### Searching among crystals of space group P2/m for a crystal with a chosen band gap

Using VASP 6.6.1 with rSCAN, the workflow calculates the band gap of 13 crystals of space group P2/m one by one until it finds a value of 2.330 eV, within 0.100 eV. These calculations start from structures relaxed in a preceding step with PBEsol.

For all candidates the mean atomic mass is known in advance, as the following table shows.

| candidate | mean atomic mass (u) |
|---|---|
| Fe3NiSb4 | 89.2 |
| Zr3GeO8 | 39.5 |
| Zr2HfGeO8 | 46.8 |
| RbLuMg4Sb4 | 84.5 |
| Al3Cu2Ru5 | 71.3 |
| TaW2Mo | 161.1 |
| HfSi3O8 | 32.6 |
| HfGe2SnO8 | 47.5 |
| WMo5 | 110.6 |
| Zr2HfTiO8 | 44.7 |
| HfGeSn2O8 | 51.4 |
| Pt8Si3Ge | 143.1 |
| PdPtTe2Se2 | 119.1 |

For crystals of space group P2/m, a higher mean atomic mass has mostly been found together with a smaller band gap in earlier results. The search uses this to decide which candidate to calculate next.

The first candidate is Al3Cu2Ru5, whose band gap comes out as 0.000 eV. This is too low, so the next candidate should have a lower mean atomic mass. The choice is HfSi3O8, whose mean atomic mass is 32.6 u, and it gives 2.375 eV. Since the result lies within the tolerance around the target of 2.330 eV, this crystal is the one sought, and the search is complete.